Which of 14 crystals of space group I-42m has a formation energy of -0.51 eV/atom, within 0.10 eV/atom? The formation energy is calculated with PBE in Quantum ESPRESSO 7.5, one candidate at a time.

Below is the volume per atom for each candidate, as found in earlier calculations.

```
candidate   volume per atom (Å³)
In4As3P                   28.800
Ga4As3P                   22.975
CaHf2PbO6                 13.697
NaLaPb2O6                 14.963
SrTi2PbO6                 12.345
RbZr2InO6                 13.688
Al2GaInSb4                31.423
Na3NbO8                   13.108
CaRu2PbO6                 12.161
ScTi2CuO6                 10.706
BaSrHf2O6                 14.465
ScAlIn2N4                 14.120
SrCaHf2O6                 13.589
BaRu2PbO6                 12.971
```

Earlier results for crystals of space group I-42m show that those with a larger volume per atom mostly have a higher formation energy. This guides the choice of candidate.

The first candidate is SrCaHf2O6, with a formation energy of -3.36 eV/atom.

The result falls short of the target, so a crystal with a larger volume per atom follows. In4As3P, with 28.800 Å³, gives -0.24 eV/atom.

That is too high, so the next candidate has a smaller volume per atom: Ga4As3P, at 22.975 Å³. It gives -0.37 eV/atom.

By a straight line through the two latest results, the target lies near a volume per atom of 16.702 Å³. NaLaPb2O6, at 14.963 Å³, is nearest and gives -1.54 eV/atom.

After four runs, no match has been found. The results and the guiding rule place the volume per atom of the wanted crystal between 14.963 Å³ and 22.975 Å³, but no untried candidate lies in that interval. The nearest value came from Ga4As3P: -0.37 eV/atom.